### Which of the crystals that contain barium has the wanted band gap

There are 10 crystals that contain barium to choose from. We want one whose band gap is 0.32 eV, within 0.08 eV, and we calculate one candidate at a time with PBEsol in VASP 6.6.1. For every candidate, the formation energy is already known from earlier calculations. Here they are.

| candidate | structure | formation energy (eV/atom) |
|---|---|---|
| BaPSe3 | P2_1/c | -1.0281 |
| BaAuSF | P4/nmm | -1.9354 |
| BaSrHfTiO6 | P4/nmm | -3.3469 |
| Ba2VSbO6 | P4/mmm | -2.4154 |
| Ba3Ge2 | P4_32_12 | -0.5926 |
| BaTiIr6Si4 | P6/mmm | -0.5112 |
| Ba3SrSn4O12 | Im-3m | -2.3091 |
| BaSr2Sn4PbO12 | P4/mmm | -2.0957 |
| BaFeCoAs2 | I-4m2 | -0.6391 |
| Ba3CdF8 | Pm-3m | -3.4432 |

A trend from earlier results guides the choice. Among crystals that contain barium, those whose formation energy is higher mostly have a band gap that is smaller.

The search opens with BaSr2Sn4PbO12, whose band gap turns out to be 1.18 eV. We are above the target, so the next crystal should have a higher formation energy. BaPSe3 fits, with -1.0281 eV/atom, and gives 2.04 eV. This is a setback. BaPSe3 lands further from the target, contrary to the rule of thumb, which shows that the formation energy is not the only factor. We keep searching. We are above the target, so the next crystal should have a higher formation energy. BaTiIr6Si4 fits, with -0.5112 eV/atom, and gives 0.00 eV. Drawing a straight line through the last two results, we expect the target near a formation energy of -0.5923 eV/atom. The closest remaining candidate is Ba3Ge2 at -0.5926 eV/atom, and it gives 0.38 eV. The result lies within the tolerance, so we have found the crystal we wanted after four runs.